This search goes through 8 crystals with the zinc-blende structure to find one with a lattice parameter a of 4.41 Å within 0.07 Å. Candidates are calculated one by one using RPBE in VASP.

Each candidate comes with a known mean atomic mass, listed below.

| candidate | mean atomic mass (u) |
|---|---|
| BeSe | 43.99 |
| CdSe | 95.69 |
| ZnS | 48.72 |
| GaF | 44.36 |
| SiC | 20.05 |
| InAs | 94.87 |
| AlP | 28.98 |
| BP | 20.89 |

Earlier results for crystals with the zinc-blende structure show that those with a higher mean atomic mass mostly have a larger lattice parameter a. We use this to guide the choice.

1. First we calculate GaF and get 5.80 Å.
2. Since the result is too high, the next candidate should have a lower mean atomic mass. We take SiC (20.05 u) and get 4.40 Å.

This crystal meets the target of 4.41 Å within the tolerance, so we stop after two runs.